## Tuning the density of In2B3As2N3 (R3m) by pressure

This search looks for the pressure that brings the density of In2B3As2N3 (R3m) to 5.77 g/cm³. A deviation of up to 0.02 g/cm³ is accepted. All runs use rVV10 in the unnamed code. The set of possible settings was limited to 0, 1.5, 3, 4.5 and 6 GPa.

At 0 GPa, the calculation yields 5.57 g/cm³. The value obtained so far is too low. Since pressure raises the density, the search moves to 1.5 GPa. This run gives 5.68 g/cm³.

Fitting a straight line to the last two runs points to about 2.7 GPa. We take 3 GPa as the nearest option. The result is 5.78 g/cm³. The tolerance is met, and the search stops after three runs.